This section searches 10 point defects in crystals that contain oxygen for a substitution energy of 4.509 eV, with a tolerance of 0.200 eV. The substitution energy is calculated for each candidate in turn, with PBEsol in the unnamed code. The candidates and their change in volume per atom, as found in earlier calculations, are as follows.

| candidate | crystal structure | defect | change in volume (%) |
|---|---|---|---|
| Ba2Nb5O9 | P4/mmm | Ta-doped, cell of 32 atoms | -0.09 |
| Sr6TaO8 | Fm-3m | Ca-doped, cell of 30 atoms | -1.50 |
| Ga2O3 | C2/m | Ca-doped, cell of 30 atoms | 4.02 |
| GeO2 | P4_12_12 | Ag-doped, cell of 24 atoms | 4.17 |
| La2O3 | P-3m1 | Cl-doped, cell of 30 atoms | 3.49 |
| WMoO6 | P4mm | Nb-doped, cell of 32 atoms | 1.24 |
| YCuO2 | R-3m | Hf-doped, cell of 28 atoms | -1.88 |
| BaO | NiAs type | Ca-doped, cell of 36 atoms | -1.70 |
| Y2CN2O2 | P6_3/mmc | Si-doped, cell of 42 atoms | 1.77 |
| LaYNb2O8 | C2 | Ti-doped, cell of 24 atoms | -0.73 |

Earlier results for point defects in crystals that contain oxygen show that those with a larger change in volume per atom mostly have a higher substitution energy. This guides the choice of the next candidate.

1. The search starts with Ag-doped GeO2, whose substitution energy comes out as 7.507 eV.
2. That is too high, so a crystal with a smaller change in volume per atom comes next: Nb-doped WMoO6, whose change in volume per atom is 1.24 %. It gives 0.172 eV.
3. A straight line through the last two results puts the target at a change in volume per atom of about 2.97 %. Among the crystals left, Cl-doped La2O3 comes nearest, at 3.49 %, and gives 4.573 eV.

Since the value is within the tolerance, this crystal is the answer, and no further crystals need to be checked.